The question was at which strain along [001] under uniaxial stress the uniaxial stress of TiSn3Se4S4 (C2/m) would come to 0.8 GPa, with a tolerance of 0.2 GPa. Calculations with PET-OMat-S in UPET 0.3.1 were used to answer it. Calculations were possible only at -2.4, -1.2, +1.2 and +2.4 %, so the search was restricted to these settings.

A first run was made at -1.2 %. It gave -0.8 GPa. The result was too low, and it is known that more stretching needs more tensile stress. The search therefore moved to +2.4 %, which gave 1.4 GPa. A linear estimate from the last two runs put the target at about +1.4 %, so we ran at +1.2 %, the closest setting available. It gave 0.7 GPa. This was within the tolerance, and the search ended there.